### Which crystal fits? A target band gap among crystals that contain arsenic

The task is to find a crystal among 8 crystals that contain arsenic whose band gap is 1.1 eV. A deviation of 0.1 eV is allowed. We calculate one candidate after another with PBE+D3(BJ) in CP2K 2026.2. The structures used here come from an earlier relaxation with PBEsol.

Each candidate comes with a known mean atomic mass. Here are the values.

```
candidate    structure  mean atomic mass (u)
Ga4SbAs2P        P-42m                 72.68
Al5As2P3            Cm                 37.77
InAsO4          P3_121                 42.29
Ga3In3As2P4         Cm                 68.95
Ga3InAs4          P3m1                 77.96
In4SbAs2P        P-42m                 95.23
Sr3As4            Fdd2                 80.36
In2AsP           P-4m2                 83.88
```

The choice is guided by earlier results for crystals that contain arsenic. In those, the mean atomic mass and the band gap mostly move in opposite directions. A higher mean atomic mass therefore points to a smaller band gap. The first candidate is InAsO4. Its band gap comes out as 2.4 eV. This is too high. So we pick a crystal with a higher mean atomic mass: Ga4SbAs2P, with 72.68 u. It gives 0.2 eV. Too low. We move to a lower mean atomic mass and choose Ga3In3As2P4 (68.95 u). The result is 0.4 eV. The search ends here without a match. Based on the results so far and the rule that guided the search, the wanted crystal should have a mean atomic mass between 42.29 u and 68.95 u. None of the untried candidates has a mean atomic mass in that range. The closest result was that of Ga3In3As2P4, with 0.4 eV. The search took three runs in total.